# Ge (diamond): thickness of a hydrogen-capped film with (001) faces needed for a given ionisation energy

Goal: find the thickness of a hydrogen-capped film with (001) faces at which the ionisation energy of Ge (diamond) reaches 5.50 eV, within 0.05 eV. Calculated with PBEsol in CP2K 2026.2. Settings are limited to 4.3, 10, 15.6 and 21.3 Å. Other values cannot be run.

First calculation at 15.6 Å gives 4.57 eV.

Value too low so far. Direction unknown, so tried 4.3 Å. Got 5.52 eV. Close enough to 5.50 eV. Search done after two runs.